Calculations with PET-OMAD-S+D3(BJ), done in UPET, are used to find the share of Se replaced by S at which the density of ZnSe (zinc blende) comes to 4.799 g/cm³, within a tolerance of 0.060 g/cm³. For reference, the available settings are 0, 33.3, 66.7 and 100 %, and no others.

At 33.3 %, the first calculation yields 5.186 g/cm³. The value is above the target, and a single run cannot tell the direction, so we try 100 % next. The result is 4.331 g/cm³. A linear estimate from the last two runs puts the target near 63 %. The closest setting that can be used is 66.7 %, and it gives 4.787 g/cm³. With this, the target of 4.799 g/cm³ is reached within the tolerance, and no further runs are needed.